**Adjusting pressure to reach a chosen mean nearest-neighbour distance in CaZrCo2O6 (R32)**

The question is at which pressure the mean nearest-neighbour distance of CaZrCo2O6 (R32) comes to 1.928 Å, within 0.001 Å. The runs use PBEsol in VASP. Runs are possible only at 0, 1.5, 3 and 4.5 GPa.

At 0 GPa, the first run gives 1.935 Å. The value is too high. We know that pressure usually brings the atoms closer together. So we move to 3 GPa. The result is 1.928 Å. This is close enough. The search stops.